Finding a crystal with a chosen formation energy among crystals of four elements

Out of 10 crystals of four elements, I looked for one with a formation energy of −2.701 eV/atom, within 0.100 eV/atom. Each candidate was calculated in turn using r2SCAN+D3(BJ)-ATM in the unnamed code.

Values of the mean nearest-neighbour distance from earlier calculations are available for all the candidates and are listed in the table.

| candidate | mean nearest-neighbour distance (Å) |
|---|---|
| HfAlCN (P3m1) | 2.13 |
| ZrHfGe2O8 (Cm) | 1.86 |
| Zr3Mo3C2N4 (P-3m1) | 2.24 |
| SbI3Cl5F3 (P1) | 2.22 |
| MgCdSn2P4 (I-4) | 2.52 |
| Si2GeSnC2 (P3m1) | 1.99 |
| MgZnSi2O6 (I222) | 1.68 |
| Zn4SiSnO8 (F-43m) | 1.87 |
| Ba2ScTaO6 (Fm-3m) | 2.19 |
| Al2InBAs4 (R3m) | 2.34 |

The choice of candidates was guided by earlier results for crystals of four elements, in which a larger mean nearest-neighbour distance is mostly accompanied by a higher formation energy.

The first candidate is Si2GeSnC2, and its formation energy comes out as 0.350 eV/atom.

As this is too high, a crystal with a smaller mean nearest-neighbour distance was needed, and MgZnSi2O6, at 1.68 Å, gives −2.736 eV/atom.

As this falls within the tolerance, this crystal is the one sought, and no further crystals were examined.